## Selection of a crystal with a chosen change in volume per atom from cadmium-doped crystals

This search runs through 10 cadmium-doped crystals to find a change in volume per atom of 1.4 %, allowing 0.1 %. Calculations with r2SCAN in the unnamed plane-wave code are done for one crystal at a time. The table lists the distance to the site's neighbours of each candidate, taken from earlier calculations.

\begin{tabular}{lrrr}
\hline
candidate & crystal structure & defect & mean distance to neighbours (Å) \\
\hline
Ga2In2Sb3As & Cm & Cd-doped, cell of 32 atoms & 2.762 \\
NaIn2TlC2 & P-6m2 & Cd-doped, cell of 24 atoms & 3.635 \\
Al2GaB2N5 & R3m & Cd-doped, cell of 40 atoms & 2.071 \\
ZnAg2SiS4 & Pc & Cd-doped, cell of 32 atoms & 2.519 \\
SrAl4O7 & C2/c & Cd-doped, cell of 48 atoms & 2.148 \\
In3AgP2Se2 & P-4m2 & Cd-doped, cell of 32 atoms & 2.556 \\
Ti2O3 & R-3c & Cd-doped, cell of 40 atoms & 2.246 \\
BiVO4 & I4\_1/a & Cd-doped, cell of 24 atoms & 2.430 \\
Sc3In2N5 & R-3m & Cd-doped, cell of 30 atoms & 2.396 \\
MgIn7 & Fm-3m & Cd-doped, cell of 32 atoms & 3.318 \\
\hline
\end{tabular}

In earlier results for cadmium-doped crystals, the distance to the site's neighbours and the change in volume per atom mostly move in opposite directions: a larger distance to the site's neighbours comes with a smaller change in volume per atom. The search uses this. The calculation for Cd-doped Al2GaB2N5, the first candidate, yields 1.9 %. To bring the value down, a candidate with a larger distance to the site's neighbours is taken: Cd-doped Ti2O3, at 2.246 Å. The result is 1.5 %. This is the crystal sought. The search ends after two runs.